The question addressed here is at which pressure the mean nearest-neighbour distance of Cd4Te2SeS (Pm) comes to 2.6120 Å within 0.0020 Å. Calculations with PBEsol in CP2K provide the answer. Calculations are available only at the settings 0, 0.5, 1 and 2 GPa.

The opening run is made at 1 GPa and gives 2.6262 Å. It is known that pressure usually brings the atoms closer together. As the result so far is too high, the search moves to 2 GPa, where the value is 2.6109 Å. This satisfies the tolerance, which concludes the search.